## Identification of a crystal with a specified mean nearest-neighbour distance among crystals of space group Cm

Among 10 crystals of space group Cm, a crystal is sought whose mean nearest-neighbour distance is 1.995 Å, to within 0.020 Å. For this purpose the mean nearest-neighbour distance is calculated candidate by candidate with PET-OMat-S using UPET.

For all candidates the mean atomic mass is known in advance. The values are given in the following table.

```
candidate    mean atomic mass (u)
Sc2Sn2Se5                   80.24
MgZn2CdTe4                  97.23
Ga3AsP2                     57.67
NiPt3Si4                    94.53
Al2Ga2PN3                   33.30
AlGa3SbAsP2                 61.85
Co3SiSn3                    80.14
AlGa5Sb6                    92.18
Si6Sn5C                     64.51
Al3BAs4                     48.93
```

Among crystals of space group Cm, earlier results indicate that the mean nearest-neighbour distance is mostly larger where the mean atomic mass is higher. The candidates are selected with this in mind.

As the first candidate, NiPt3Si4 is taken. Its mean nearest-neighbour distance comes out as 2.376 Å. This result is too high, so a crystal with a lower mean atomic mass is taken next: Ga3AsP2, with a mean atomic mass of 57.67 u. It gives 2.398 Å. Against the expectation from the rule of thumb, the value for Ga3AsP2 lies further from the target. It follows that the mean atomic mass is not all that matters, and further candidates are examined. Since the value exceeds the target, a candidate with a lower mean atomic mass is chosen, namely Al2Ga2PN3 (33.30 u). The calculation yields 1.996 Å. The target of 1.995 Å is met within the tolerance, and the search among the crystals ends here.